### Adjustment of strain along [001] under uniaxial stress to set the volume per atom of Al2Ga2GeO8 (C2/m)

The strain along [001] under uniaxial stress at which Al2Ga2GeO8 (C2/m) has a volume per atom of 10.262 Å³ (tolerance 0.004 Å³) is determined from a series of PBEsol calculations with Quantum ESPRESSO. Calculations are available only at -1, 0, +1 and +2 %.

The search begins at +1 % with a result of 10.316 Å³. It is known that stretching a crystal usually gives it more volume. As the value so far is too high, the search continued with 0 %. The result was 10.288 Å³. By a linear estimate from the two latest runs, the target lies at about -0.9 %. The run is made at -1 %, the nearest possible setting, and gives 10.260 Å³. The deviation from the target 10.262 Å³ is within the tolerance, so the search stops here.